At what pressure does Na6AsPO8 (P23) attain a minimum direct gap of 5.596 eV, to within 0.030 eV? Calculations with HSE06@PBE in GPAW 26.7.0 are used to answer this. Prior to these calculations, all structures were relaxed with r2SCAN. Calculations are available only at the following settings: 0, 2.5, 5 and 7.5 GPa.

The initial setting is 0 GPa. This gives 5.259 eV. The first run lay at the limit of the available settings, and its value is too low. Of the settings left, 2.5 GPa is taken next. The result is 5.461 eV. Drawing a straight line through the two most recent points, one expects the target at roughly 4.2 GPa. The run at 5 GPa, the nearest available setting, gives 5.616 eV. This agrees with the target of 5.596 eV within the tolerance, and the search ends after three runs.